## Search among crystals that contain barium for a target formation energy

Which of 13 crystals that contain barium has a formation energy of -1.687 eV/atom, within 0.040 eV/atom? The formation energy is calculated with PBE+D3 in CP2K 2026.2, one candidate at a time.

Known beforehand for all candidates is the mean atomic mass, given here:

| candidate | mean atomic mass (u) |
|---|---|
| BaSiSO2 (P4/mmm) | 46 |
| BaAu2Se2 (I4/mmm) | 138 |
| Ba2Ag2BiP (P-6m2) | 122 |
| Ba2HgBi2 (Ibam) | 179 |
| Ba3Zn3As2TeO14 (P321) | 48 |
| Cs2BaPbI6 (P4/mmm) | 137 |
| BaSrAu4O8 (I-4) | 81 |
| BaGeSO2 (P4/mmm) | 55 |
| Ba2In2HgO6 (R-3m) | 73 |
| BaPbSO2 (P4/mmm) | 82 |
| BaSnSO2 (P4/mmm) | 64 |
| BaAs2 (P6/mmm) | 96 |
| BaAg2Se2 (I4/mmm) | 102 |

Previous results on crystals that contain barium indicate that the formation energy is mostly higher when the mean atomic mass is higher. This trend directs the search.

The calculation for BaAg2Se2 comes first and yields -0.903 eV/atom. The result exceeds the target. Next comes BaSiSO2, whose mean atomic mass is lower at 46 u. Result: -1.688 eV/atom. The crystal meets the criterion, so no further candidate is needed. Total: two runs.